**Finding a crystal with a chosen basal-plane phonon-limited resistivity at 300 K among crystals of two elements**

Which of 10 crystals of two elements has a basal-plane phonon-limited resistivity at 300 K of 16.73 μΩ cm, within 0.50 μΩ cm? We calculate the basal-plane phonon-limited resistivity at 300 K for one candidate at a time, using PBEsol in the unnamed plane-wave code.

The Drude plasma energy of each candidate has been calculated before. These results are collected below.

```
candidate          Drude plasma energy (eV)
AlAg (P3m1)                            6.78
AlNi (P4/mmm)                          7.19
Ag2F (CdI2 type)                       4.71
MoSi2 (I4/mmm)                         2.43
RhIr (R-3m)                            9.84
TiW2 (I4/mmm)                          6.43
PdTe2 (CdI2 type)                      5.69
LiPt (WC type)                         6.86
ZrH2 (I4/mmm)                          3.73
TiAl (P-3m1)                           4.37
```

Earlier results for crystals of two elements show that those with a higher Drude plasma energy mostly have a lower basal-plane phonon-limited resistivity at 300 K. We use this to guide the choice.

The search opens with ZrH2, whose basal-plane phonon-limited resistivity at 300 K turns out to be 12.88 μΩ cm. The value is below the target. We therefore choose MoSi2, which has a lower Drude plasma energy of 2.43 eV, and obtain 16.27 μΩ cm. That value is near enough to the target, and we stop here with this crystal.